Here is how I found the biaxial strain in the (11-20) plane at which AlAgO2 (P6_3/mmc) has a minimum direct gap of 2.760 eV, to within 0.030 eV. All runs were done with AM05 in ABINIT 10.8.3. The crystal structures themselves had been relaxed beforehand with r2SCAN. Runs are possible only at -1.5, -0.75, 0, +0.75 and +1.5 %, so that is the set of settings to choose from.

My starting point was +0.75 %, and the result there was 2.372 eV.

Since the result was too low and one point alone gives no direction, I added a run at −0.75 %, which came out at 2.636 eV.

A straight line through the last two runs reaches the target at about −1.45 %, and the nearest setting available is −1.5 %, which gave 2.751 eV.

Since this lies within the tolerance, the search was complete after three runs.